Finding the share of Se replaced by S at which GaCuSe2 (I-42d) reaches a given band gap

The band gap of GaCuSe2 (I-42d) depends on the share of Se replaced by S. We seek the setting that gives 0.43 eV, within 0.04 eV, using calculations with MS-B86bl in VASP. Calculations are available only at the following settings: 0, 25, 50, 75 and 100 %.

Starting at 0 %, we obtain 0.25 eV. The first run was placed at one end of the range of settings, and its result came out too low. Only settings on one side are left to try, so the search moves to 50 %, which gives 0.62 eV.

A linear estimate from the last two results places the target near 24 %. We therefore run at 25 %, the nearest setting available, and obtain 0.43 eV. This lies within the tolerance of the target, and the search ends here after three runs.